Among 9 crystals of space group C2/m that contain oxygen, we look for one with a density within 0.100 g/cm³ of 6.447 g/cm³. Calculations with r2SCAN in the unnamed code are run for one candidate at a time. Each candidate's mean atomic mass is already available, as the table shows.

```
candidate,mean atomic mass (u)
MgO,20.2
AgO2,46.6
NiO2,30.2
Mo5SnO12,43.9
Nb2O5,38.0
Ga2O3,37.5
HfSiO4,45.1
Li2PdO3,28.0
O,16.0
```

For crystals of space group C2/m that contain oxygen, earlier results show that mean atomic mass and density mostly rise together: a higher mean atomic mass usually means a higher density. The choice follows from this.

The search starts with O, which gives 2.562 g/cm³. The result is below the target. We therefore turn to a crystal with a higher mean atomic mass, namely HfSiO4 (45.1 u), and obtain 6.722 g/cm³. A linear estimate based on the last two results points to a mean atomic mass of about 43.2 u. We take Mo5SnO12, whose mean atomic mass of 43.9 u is closest among those left, and get 6.484 g/cm³. This is the crystal we were looking for, so the search ends here.